For HfSnPb2O6 (P4/mmm), we want the pressure that gives a density of 10.09 g/cm³ within 0.02 g/cm³. Calculations with LDA in SIESTA settle this. Keep in mind that runs can be done only at 0, 2.5, 5 and 10 GPa.

The first run, at 0 GPa, gives 9.96 g/cm³. Because pressure raises the density, a value that is too low calls for 5 GPa next. This run gives 10.22 g/cm³.

A straight line through the two latest results hits the target at about 2.5 GPa. The closest setting is 2.5 GPa, with a result of 10.09 g/cm³. This result is close enough to 10.09 g/cm³, so we stop here.